# Finding the thickness of a film with (11-20) faces that gives AlWN2 (P3m1) a chosen mean nearest-neighbour distance

The question here is at which thickness of a film with (11-20) faces the mean nearest-neighbour distance of AlWN2 (P3m1) reaches 1.9049 Å, within 0.0004 Å. We answer it with SevenNet-0 calculations in SevenNet 0.13.0. The list of possible settings is short: 4.5, 6, 7.5 and 9 Å. Nothing outside that list can be run.

First we try 7.5 Å. The result is 1.9136 Å. The result is too high, and we need a second point to know which way to move. At 9 Å we get 1.9137 Å. Wrong direction. We turn around and try 6 Å, which gives 1.9110 Å. The last step helped but didn't go far enough. At 4.5 Å, further along, we get 1.9049 Å. That is within the tolerance, and the search stops after four runs.